### Locating the biaxial strain in the (0001) plane at which VB2 (P6/mmm) attains a required volume per atom

At which biaxial strain in the (0001) plane does the volume per atom of VB2 (P6/mmm) come to 7.67 Å³ within 0.01 Å³? This was determined from a series of PET-OMat-S calculations performed with UPET. Runs are available at -2.4, -1.6, -0.8 and 0 % and at no other settings.

The first run, at 0 %, gives 7.86 Å³.

Given that stretching a crystal usually gives it more volume, and that the value found so far is too high, the search continues at -1.6 %. The result there is 7.67 Å³. The search therefore ends at -1.6 %, with 7.67 Å³, after two runs.